A density of 6.383 g/cm³, within 0.090 g/cm³, is looked for among 9 crystals that contain oxygen. Candidates are calculated singly with PET-OMat-S in UPET. Known values of mean atomic mass for all candidates are given in the following table.

```
candidate   structure  mean atomic mass (u)
ZnCdCu2O4          Cm                  46.1
CaCo2O4          Pnma                  31.7
Ti2SiO6            C2                  24.4
ZnAlGaO4          R3m                  32.3
ZrHf2TiO8          P2                  52.0
NaLuVO4          I4mm                  44.7
HgO         CsCl type                 108.3
La4FeCuO8        Cmmm                  57.4
TiFePbBiO6       Imm2                  61.6
```

The candidates were chosen with the help of a trend seen in earlier results for crystals that contain oxygen: where the mean atomic mass is higher, the density is mostly higher as well. The search is started with TiFePbBiO6. Its density is found to be 7.314 g/cm³. With the result above the target, ZrHf2TiO8 is calculated next, as its mean atomic mass of 52.0 u is lower. This yields 6.326 g/cm³. The target of 6.383 g/cm³ is met within the tolerance, so this crystal is the one that was looked for.